# Finding the pressure that gives MgAgSb (half-Heusler) the required transverse speed of sound

The question is at which pressure the transverse speed of sound of MgAgSb (half-Heusler) reaches 1.76 km/s, within 0.01 km/s. We answer it with PET-OMAD-S calculations in UPET. Keep in mind that the calculations are available at 0, 1.5, 3 and 6 GPa and at no other settings.

Run 1 is at 1.5 GPa and yields 1.61 km/s. Too low. One run is not enough to know which way to go, so the next run is at 6 GPa. It gives 1.76 km/s. That meets the target within the tolerance, which ends the search after two runs.